We search 10 films with (0001) faces that contain tin for a work function of 4.387 eV within 0.060 eV, running PBEsol in Quantum ESPRESSO for one candidate after another. Known values of mean nearest-neighbour distance from earlier calculations are collected here for all candidates.

| candidate | crystal structure | film | mean nearest-neighbour distance (Å) |
|---|---|---|---|
| Mo3Sn(0001) | – | 9 Å, Sn at the surface | 2.66 |
| GaMo6Sn(0001) | – | 9 Å, Ga at the surface | 2.65 |
| SnPb(0001) | – | 12 Å, Sn at the surface | 3.32 |
| Ti3Sn(0001) | P6_3/mmc | 9.4 Å | 2.78 |
| Mo6SiSn(0001) | – | 9 Å, Si at the surface | 2.64 |
| RbSn3(0001) | – | 8 Å, Rb at the surface | 3.13 |
| RbBa2Sn9(0001) | – | 8 Å, Ba at the surface | 3.15 |
| Ti9InSn2(0001) | – | 7 Å, Sn at the surface | 2.84 |
| Fe3Sn(0001) | P6_3/mmc | 8.5 Å | 2.51 |
| CrSn2(0001) | P6_422 | 5.0 Å | 2.82 |

Previous results for films with (0001) faces that contain tin show mean nearest-neighbour distance and work function moving in opposite directions in most cases, with a larger mean nearest-neighbour distance usually paired with a smaller work function. This guides the selection.

Starting with RbSn3(0001), we obtain a work function of 2.255 eV.

That is too low, so a crystal with a smaller mean nearest-neighbour distance comes next: Fe3Sn(0001), with a mean nearest-neighbour distance of 2.51 Å. It gives 4.664 eV.

The last two results, on a straight line, reach the target at a mean nearest-neighbour distance of about 2.58 Å. We take Mo6SiSn(0001) (2.64 Å), the nearest remaining, and get 4.815 eV.

The result for Mo6SiSn(0001) moved away from the target, against the rule of thumb, so the mean nearest-neighbour distance is not all that counts. Since the value is too high, we choose Ti3Sn(0001), whose mean nearest-neighbour distance is larger at 2.78 Å. The result is 4.392 eV.

Ti3Sn(0001) meets the target of 4.387 eV with 4.392 eV, after four runs.